## Finding the biaxial strain in the (0001) plane at which GaIn3Sb2P2 (R3m) reaches a target maximum zone-centre phonon frequency without LO shift

Calculations with PBEsol in the unnamed code are used to find the biaxial strain in the (0001) plane at which the maximum zone-centre phonon frequency without LO shift of GaIn3Sb2P2 (R3m) equals 330.33 cm⁻¹ to within 0.60 cm⁻¹. Only the settings 0, +1.2, +2.4 and +3.6 % were available for the runs.

At +1.2 %, the first run yields 331.64 cm⁻¹. Since the value is too high and one run alone cannot show the direction, a second run follows at 0 %, giving 334.87 cm⁻¹. The direction of the last step was wrong, and +3.6 %, on the opposite side, is tried next. The result is 325.91 cm⁻¹. With the target bracketed by the runs at +1.2 % and +3.6 %, the setting +2.4 % in between is chosen next. The result is 328.74 cm⁻¹. No setting reaches the target. The neighbouring settings +1.2 % and +2.4 % give results on either side of 330.33 cm⁻¹, but neither lies within the tolerance. The closer of the two is +1.2 %, with 331.64 cm⁻¹. A straight line between the two results reaches the target at about +1.7 %.

The table below lists all runs described above, in the order in which they were carried out.

| strain (%) | max. phonon at Γ, no LO shift (cm⁻¹) |
|---|---|
| 1.2 | 331.64 |
| 0 | 334.87 |
| 3.6 | 325.91 |
| 2.4 | 328.74 |